The question addressed is which biaxial strain in the (010) plane gives MgCoO2 (Pmn2_1) a volume per atom of 12.165 Å³ to within 0.020 Å³. The answer comes from a series of rigid-ion Morse calculations in LAMMPS. The available settings are -1, 0, +1 and +2 %, and runs at any other setting are not possible.

A first calculation at 0 % yields 12.021 Å³.

It is known that stretching a crystal usually gives it more volume. With the value so far too low, the workflow continues on the side this indicates and calculates +2 %, which yields 12.201 Å³.

The results at 0 % and +2 % lie on opposite sides of the target. The run at +1 %, placed between them, returns 12.112 Å³.

No available setting meets the tolerance. The target of 12.165 Å³ lies between the results of the neighbouring settings +1 % and +2 %, but both miss it by too much. Of the two, +2 % comes closest with 12.201 Å³, and linear interpolation places the target at roughly +1.6 %.